Searching among films with (100) faces for a chosen maximum atomic spin moment

We look for a crystal with a maximum atomic spin moment of 1.49 μB, within 0.10 μB, among 12 films with (100) faces, calculating one candidate after another with PBEsol in GPAW with local orbitals. Here are the candidates alongside their density of states near the Fermi level, as found in earlier calculations.

```
candidate      crystal structure                   film  DOS within 0.2 eV of the Fermi level (states/eV per atom)
CaFe2AsP(100)               I4mm                  3.9 Å                                                      0.986
CoCu(100)                 P4/nmm                  7.1 Å                                                      0.870
FeCo4(100)                  C2/m                  3.6 Å                                                      1.151
InCo2Sb(100)                P2_1                  4.9 Å                                                      1.167
CaMnSn(100)               P4/nmm                  8.9 Å                                                      0.856
CoRuSi2(100)                P2_1                  9.1 Å                                                      0.475
CuSnO2(100)                 I4mm                  7.7 Å                                                      0.515
TiVSiGe(100)                   –  7 Å, V at the surface                                                      0.775
CoCu4(100)                  C2/m                 11.0 Å                                                      0.785
TiRuO4(100)                 Cmmm                  9.7 Å                                                      0.565
FeCo(100)                   Cmmm                  8.3 Å                                                      1.043
AlCo2Pt(100)              I4/mmm                  7.3 Å                                                      1.230
```

Looking at earlier results for films with (100) faces, a higher density of states near the Fermi level generally comes with a larger maximum atomic spin moment. This trend, limited to films with (100) faces, shapes the search.

We start with FeCo(100), which gives 2.80 μB.

Since the value is above the target, a crystal with a lower density of states near the Fermi level comes next. TiVSiGe(100), whose density of states near the Fermi level is 0.775 states/eV per atom, yields 1.00 μB.

A straight line through the last two points suggests a density of states near the Fermi level near 0.848 states/eV per atom. Of those left, CaMnSn(100) (0.856 states/eV per atom) comes closest, and yields 3.24 μB.

Joining the last two results with a straight line gives a density of states near the Fermi level of about 0.793 states/eV per atom for the target, and among the remaining crystals CoCu4(100) (0.785 states/eV per atom) lies nearest. Its result is 1.53 μB.

That settles it: this is the crystal that meets the target of 1.49 μB.